A search through crystals of the CsCl type that contain cobalt for a given elastic constant C44

Among 8 crystals of the CsCl type that contain cobalt, the search looks for one whose elastic constant C44 comes to 164 GPa, give or take 2 GPa, calculating candidates one by one with r2SCAN in VASP. Earlier calculations already provide the mean nearest-neighbour distance of each candidate, listed in the table below.

```
candidate  mean nearest-neighbour distance (Å)
AlCo                                      2.44
GaCo                                      2.46
TiCo                                      2.59
TaCo                                      2.66
FeCo                                      2.46
MnCo                                      2.46
CoSi                                      2.39
HfCo                                      2.74
```

Among crystals of the CsCl type that contain cobalt, the mean nearest-neighbour distance and the elastic constant C44 tend to move in opposite directions in earlier results, so a larger mean nearest-neighbour distance points to a lower elastic constant C44. This helps decide where to look. First in line is TiCo, with a calculated elastic constant C44 of 90 GPa. The value lies below the target. A smaller mean nearest-neighbour distance is needed, and AlCo, with 2.44 Å, gives 163 GPa. With that, the target of 164 GPa is met within the tolerance, and the search has found its crystal after two runs.